Which of 13 crystals that contain gold has a band gap of 5.9 eV, within 0.1 eV? The band gap is calculated with G0W0@PBE in VASP 6.6.1, one candidate at a time. Relaxation of the structures had been done with PBEsol in advance.

The mean atomic mass, already known, is listed for each candidate:

```
candidate      structure  mean atomic mass (u)
KAuF6               R-3m                    44
ScAuO2          P6_3/mmc                    68
AlAuF4              Cmmm                    50
AlAuO2          P6_3/mmc                    64
CsAu3Se2           P-3m1                   147
ScAuSn      half-Heusler                   120
RbAu3PI             P3m1                   139
Zr2AuRhSn2           R3m                   120
In2AuCl3           P-3m1                    89
Rb2KAu3Sb2          R-3m                   131
Zr2AuIrSn2           R3m                   135
YAuO2           P6_3/mmc                    79
ScZr2AuO6           Pmm2                    52
```

Earlier results for crystals that contain gold show that those with a higher mean atomic mass mostly have a smaller band gap. This trend, which holds for crystals that contain gold, was used to guide the choice.

The search begins with ScAuSn, which gives 0.2 eV.

This is too low, so a crystal with a lower mean atomic mass is taken next: KAuF6, with 44 u. It gives 5.8 eV.

This crystal is the one sought, and the search ends here.